The aim here is to find the uniaxial strain along z that gives GaN (zinc blende) a shortest interatomic distance of 1.963 Å, within 0.001 Å. I ran the calculations with PBE in the unnamed code. The settings are limited to -3, -2.5, -2, -1.5, -1, -0.5, 0, +0.5, +1, +2, +2.5 and +3 %, so any run has to use one of them.

I started at 0 %, which gave 1.969 Å. The value so far is too high. Since stretching a crystal usually moves its atoms apart, I moved to -0.5 %, which gave 1.966 Å. Drawing a straight line through the last two results, I expected the target near -1.00 %. The closest setting I could use was -1 %, which gave 1.963 Å. Since this lies within the tolerance, no further runs were needed. The search took three runs in total.